Here the biaxial strain in the (001) plane is varied until the mean nearest-neighbour distance of Ge2CO2 (I-4m2) comes to 1.8290 Å, allowing 0.0009 Å either way. Each run is a PBE+D3(BJ) calculation in VASP. Runs can be set up at -3, -2, -1 and 0 %, but not at any setting other than these.

The first run, at 0 %, gives 1.8463 Å. The value so far is too high. Since stretching a crystal usually moves its atoms apart, the next setting to try is -1 %, which gives 1.8402 Å. Drawing a straight line through the last two points puts the target near -2.8 %. I used -3 %, the closest available setting, and got 1.8284 Å. That falls within the tolerance around the target, which ends the search.